Which of 8 crystals of space group P4/mmm that contain ruthenium has a maximum zone-centre phonon frequency without LO shift of 177.0 cm⁻¹, within a tolerance of 6.0 cm⁻¹? To answer this, the maximum zone-centre phonon frequency without LO shift is computed for each candidate in turn with MACE-MPA-0 in MACE 0.3.16. For all candidates, the mean atomic mass is available beforehand and appears in the table that follows.

```
candidate  mean atomic mass (u)
TiRu2Ge                   80.66
Hf2VRu                   127.25
Ni3RuSi8                  41.82
Ta3GaRu2                 135.79
TiTaRu2                  107.74
Ti2FeRu                   63.16
ZnNiRu2                   81.55
Sr2TaRuO6                 55.33
```

Earlier results for crystals of space group P4/mmm that contain ruthenium show that those with a higher mean atomic mass mostly have a lower maximum zone-centre phonon frequency without LO shift, and this tendency guides the choice of candidates. The first calculation concerns ZnNiRu2 and yields a maximum zone-centre phonon frequency without LO shift of 206.6 cm⁻¹. Since the value exceeds the target, the search turns to a crystal with a higher mean atomic mass, namely TiTaRu2 (107.74 u). The result is 269.2 cm⁻¹. Against the expectation from the rule of thumb, TiTaRu2 gives a value further from the target. The mean atomic mass is therefore not the sole factor, and the search proceeds. Since the value exceeds the target, the search turns to a crystal with a higher mean atomic mass, namely Hf2VRu (127.25 u). The result is 189.4 cm⁻¹. A linear estimate based on the last two calculations gives a mean atomic mass of approximately 130.28 u. The search continues with Ta3GaRu2, whose mean atomic mass of 135.79 u is the nearest available, and obtains 178.1 cm⁻¹. Accordingly, this is the crystal sought, and no further candidates need to be examined.